# Finding the strain along [001] under uniaxial stress that gives BaSnO3 (cubic perovskite) the minimum direct gap I want

The aim is to locate the strain along [001] under uniaxial stress for which the minimum direct gap of BaSnO3 (cubic perovskite) comes to 2.11 eV within 0.01 eV, using r2SCAN in the unnamed code. The choice is restricted to -1, 0, +1 and +2 %, since those are the only settings at which runs can be made.

At +2 %, the first result is 1.90 eV.

The first run used the setting at the very end of the range, and its result was too low, so the search continued with the settings on the only side left, beginning with 0 %. It gave 2.04 eV.

Drawing a straight line through the two most recent points puts the target near −1.0 %, so the next run is at −1 %, the closest setting available, and it yields 2.10 eV.

That meets the target within the tolerance, so we can stop here.